Find one of 9 crystals that contain sulfur whose band gap is 1.22 eV, within 0.02 eV. You compute the candidates one after another using G0W0@PBE in VASP. All calculations use geometries relaxed beforehand with rev-vdW-DF2.

Here is the known mean atomic mass of each candidate.

| candidate | mean atomic mass (u) |
|---|---|
| GePbS2 (Pmc2_1) | 86 |
| Ge3PbTe3S (Pm) | 105 |
| SnPbSeS (Pm) | 109 |
| HfPtSe3S (Pm) | 107 |
| WMoTeSe2S (P3m1) | 100 |
| Sn4Se5S3 (Cm) | 80 |
| Ge2SeS (Pmc2_1) | 64 |
| InGe2BiS5 (P3m1) | 70 |
| Al2SeS (P-6m2) | 41 |

Past results for crystals that contain sulfur guide the search. In these crystals a higher mean atomic mass mostly means a smaller band gap. The search begins with Al2SeS. The calculation yields a band gap of 2.18 eV. The result lies above the target. You move to a higher mean atomic mass and pick Sn4Se5S3 (80 u), which yields 1.15 eV. From a linear estimate, the target sits at a mean atomic mass of about 77 u. InGe2BiS5, with 70 u, is the nearest candidate left and gives 0.96 eV. InGe2BiS5 goes against the rule of thumb and takes the value further from the target. Clearly the mean atomic mass alone does not decide, and you carry on. Since the value falls short of the target, Ge2SeS comes next, with a lower mean atomic mass of 64 u. It gives 1.21 eV. The value is close enough to 1.22 eV, so this crystal is the answer.